**Reaching a chosen lattice parameter a in Bi2Sb2Te3Se3 (Pm) by adjusting share of Te replaced by S**

Our aim is to tune the share of Te replaced by S until the lattice parameter a of Bi2Sb2Te3Se3 (Pm) equals 7.2041 Å within 0.0200 Å, with every step computed using PET-MAD-S 1.6+D3(BJ) in UPET 0.3.1. In answering it, we can draw only on calculations at 0, 33.3, 66.7 and 100 %, the settings at which runs are possible.

A first calculation at 0 % returns 7.2919 Å. The first run already used a setting at one end of the available range, and its value came out too high. Only settings on one side of it are therefore left to try, so the search moves on to 33.3 %, which gives 7.2069 Å. With this result inside the tolerance, the search stops, having taken two runs in total.